This work finds, by PBEsol calculations with GPAW 26.7.0, the pressure for which the mean nearest-neighbour distance of Sb (R-3m) equals 2.919 Å to within 0.002 Å. Runs are available at 0, 1.5, 3 and 6 GPa and at no intermediate values.

The first run, at 1.5 GPa, gives 2.913 Å. Because pressure usually brings the atoms closer together, a result that is too low points to 0 GPa as the next setting. This run gives 2.922 Å. No setting meets the tolerance. The target of 2.919 Å lies between the results for the neighbouring settings 0 GPa and 1.5 GPa, yet neither is close enough. The closest is 0 GPa, with 2.922 Å. A straight line between the two results reaches the target at about 0.5 GPa.